Screening crystals of space group C222 for a set value of band gap

Which of 10 crystals of space group C222 has a band gap of 1.55 eV, within 0.06 eV? We calculate the band gap for one candidate at a time, with GFN1-xTB in tblite.

For guidance, the table gives the mean atomic mass of every candidate, already known.

| candidate | mean atomic mass (u) |
|---|---|
| ZrTi3Se8 | 72 |
| B6SbAsP4 | 32 |
| ZrTi3S8 | 41 |
| ZrHfTi2Se8 | 83 |
| Si11Sn | 36 |
| Zr3HfS8 | 59 |
| Zr3HfSe8 | 90 |
| Si8GeSnC10 | 27 |
| Zr2HfTiS8 | 55 |
| Zr2HfNbS8 | 59 |

Earlier results for crystals of space group C222 show that those with a higher mean atomic mass mostly have a smaller band gap. This guides the choice.

Starting with Si11Sn, we obtain a band gap of 0.00 eV.

The result is below the target, so the next candidate has a lower mean atomic mass. Si8GeSnC10, at 27 u, gives 1.95 eV.

Linear estimate from the last two results: mean atomic mass about 29 u. Nearest remaining: B6SbAsP4, with 32 u, giving 1.54 eV.

With the target, 1.55 eV, met, this is the crystal sought. The search ends after three runs.